This study addressed the pressure required for a volume per atom of 27.853 Å³ in AuSn8Sb (C222), within 0.100 Å³. The volume per atom was calculated with MACE-MPA-0 using MACE. Only the settings 0, 2, 4 and 8 GPa were available for the calculations.

The starting point was 4 GPa, with a result of 26.095 Å³.

The next step followed from the fact that pressure lowers the volume per atom. Given that the value so far was too low, 0 GPa was evaluated and produced 27.862 Å³. The run at 0 GPa gave 27.862 Å³, which met the target of 27.853 Å³, after two runs in total.